## Adjusting the biaxial strain in the (0001) plane to reach a set density of states near the Fermi level in TiCrC2 (R-3m)

To establish the biaxial strain in the (0001) plane that gives TiCrC2 (R-3m) a density of states near the Fermi level of 0.419 states/eV per atom (tolerance 0.007 states/eV per atom), a series of PBEsol calculations was performed with VASP. Runs are available at -1.6, -0.8, 0, +0.8 and +1.6 % and at no other settings.

At 0 %, the initial run gave a value of 0.479 states/eV per atom. The value is too high, and one point alone does not indicate the direction of the trend. A second run at +0.8 % gave 0.517 states/eV per atom. The last two results, joined by a straight line, point to about -1.26 %. A calculation at the nearest available setting, -1.6 %, gave 0.422 states/eV per atom. With this value inside the tolerance, the search was concluded.